Thickness of a film with (0001) faces required for a target electron affinity in Na3Bi (P6_3/mmc)

The question considered is which thickness of a film with (0001) faces brings the electron affinity of Na3Bi (P6_3/mmc) to 2.60 eV, with a tolerance of 0.02 eV. It is answered by HSEsol calculations in VASP. All calculations start from structures previously relaxed with r2SCAN. Results exist for the settings 4.8, 9.6, 14.4 and 19.2 Å only. Intermediate settings were not computed.

At 19.2 Å, the initial calculation yields 2.78 eV. The search began at the end of the range of settings. That result exceeded the target, which leaves settings in only one direction. Accordingly, 14.4 Å followed, with a result of 2.71 eV. The change was in the correct direction but too small, so the search continues to 9.6 Å, which gives 2.60 eV. This is within the tolerance, and the search ends here.